A chosen ionisation energy for Bi3SbTe6 (single layer), reached by varying the biaxial strain in its plane

We look for the biaxial strain in its plane that brings the ionisation energy of Bi3SbTe6 (single layer) to 5.15 eV (tolerance 0.02 eV), calculating with PBEsol in VASP. Only a fixed set of settings can be run here: -2.4, -1.2, 0, +1.2 and +2.4 %.

The first run, at 0 %, gives 5.24 eV. The value is above the target. To see which way the setting acts, we try -2.4 % and get 5.02 eV. A linear estimate from the last two points puts the target near -1.0 %. We run the closest available setting, -1.2 %, and get 5.15 eV. Good enough. The search is finished.